Which of 10 crystals of space group I4mm has a transverse speed of sound of 4.0 km/s, within 0.1 km/s? Candidates are calculated one by one, using PET-OMat-S in UPET 0.3.1.

Earlier calculations give the following values of mean nearest-neighbour distance for the candidates.

```
candidate,mean nearest-neighbour distance (Å)
YCdPt,2.95
Cs2SnICl5,2.83
TiTaVC3,2.10
Zr2NbCN2,2.25
NiIrRu,2.61
Ti2NbCN2,2.12
LuVHg,2.98
Hf2NbCN2,2.24
TiTaNb5N7,2.18
Ni6SbSe2,2.42
```

In crystals of space group I4mm, earlier calculations show the transverse speed of sound tending to be lower when the mean nearest-neighbour distance is larger. Candidates are chosen with this in mind.

Starting with Ti2NbCN2, the transverse speed of sound comes out at 5.1 km/s. The value exceeds the target. We therefore moved to Zr2NbCN2, whose mean nearest-neighbour distance is larger at 2.25 Å, and obtained 4.5 km/s. From the last two results, a linear estimate puts the target at a mean nearest-neighbour distance of roughly 2.36 Å. Among those left, Ni6SbSe2 is nearest with 2.42 Å. It yielded 2.2 km/s. Search closed after three runs. On the results to date and the rule used to guide the search, the required crystal should have a mean nearest-neighbour distance between 2.25 Å and 2.42 Å. None of the candidates not yet tried falls within that range. The nearest result was that of Zr2NbCN2, at 4.5 km/s.